### Picking from crystals that contain barium by transverse speed of sound

10 crystals that contain barium. Looking for a transverse speed of sound of 3.536 km/s (within 0.050 km/s). One calculation per candidate, MACE-MPA-0 in MACE 0.3.16. Known from earlier runs: the volume per atom of each candidate. See the table.

```json
[
  {"candidate": "Ba2SnO4", "structure": "Pbam", "volume per atom (Å³)": 17.687},
  {"candidate": "BaCaNb2O6", "structure": "Fm-3m", "volume per atom (Å³)": 13.729},
  {"candidate": "Ba2TaIrO6", "structure": "P4/mmm", "volume per atom (Å³)": 14.064},
  {"candidate": "BaSrHfTiO6", "structure": "Pmm2", "volume per atom (Å³)": 13.770},
  {"candidate": "BaSr2O3", "structure": "Cmcm", "volume per atom (Å³)": 18.966},
  {"candidate": "Ba2RuBiO6", "structure": "Fm-3m", "volume per atom (Å³)": 15.853},
  {"candidate": "Ba2HfPbO6", "structure": "Fm-3m", "volume per atom (Å³)": 15.578},
  {"candidate": "Ba2HfTiO6", "structure": "P4/mmm", "volume per atom (Å³)": 14.023},
  {"candidate": "BaAuBi", "structure": "P6_3/mmc", "volume per atom (Å³)": 33.362},
  {"candidate": "Ba2RuPbO6", "structure": "C2/m", "volume per atom (Å³)": 15.284}
]
```

We pick using a trend seen before in crystals that contain barium. Those with a larger volume per atom mostly have a lower transverse speed of sound. The trend is not assumed beyond crystals that contain barium.

Began with Ba2HfPbO6, which gives 3.003 km/s. Under target, so smaller volume per atom next. Candidate BaCaNb2O6, volume per atom 13.729 Å³. Result: 3.518 km/s. That matches the target of 3.536 km/s. This is the crystal we looked for.